# Finding the share of O replaced by N that gives HfSn3O8 (C2/m) a chosen lattice parameter b

The task here is to find the share of O replaced by N that brings the lattice parameter b of HfSn3O8 (C2/m) to 6.4896 Å, with a tolerance of 0.0030 Å. The answer comes from calculations with SevenNet-0+D3(BJ) using SevenNet. Calculations are available only at the following settings: 0, 4.17, 6.25 and 12.5 %.

Our starting point is 4.17 %, which gives 6.4828 Å. This is too low, and a single run does not show which way to go. So a second run is made at 0 %. It gives 6.4761 Å. From a straight line through the two most recent results, the target lies at about 8.4 %. So the next run is at 6.25 %, the nearest available setting. It gives 6.4956 Å. No available setting meets the target. The neighbouring settings 4.17 % and 6.25 % give results on either side of 6.4896 Å, yet both fall outside the tolerance. The nearest is 6.25 %, with 6.4956 Å, and linear interpolation between the two places the target at about 5.3 %.

The runs described above are set out in the next table, in the same order in which they were carried out.

| share replaced (%) | b (Å) |
|---|---|
| 4.17 | 6.4828 |
| 0 | 6.4761 |
| 6.25 | 6.4956 |